The question is at which biaxial strain in the (001) plane the density of Ga4InAs5 (Imm2) comes to 5.346 g/cm³, within 0.010 g/cm³. It was answered by calculations with PET-OMat-S+D3(BJ) using UPET. Calculations can be performed only at the following settings: -1, 0, +1 and +2 %.

The search was begun at -1 %, where 5.369 g/cm³ was obtained. The result up to this point was too high. This, together with the fact that stretching a crystal usually lowers its density, led to 0 % being calculated next, and 5.316 g/cm³ was obtained. The search ended without a suitable setting. The target of 5.346 g/cm³ lies between the results for the neighbouring settings -1 % and 0 %, but neither is within the tolerance. The closer of the two is -1 %, with 5.369 g/cm³, and a straight line between the two results reaches the target at about -0.6 %.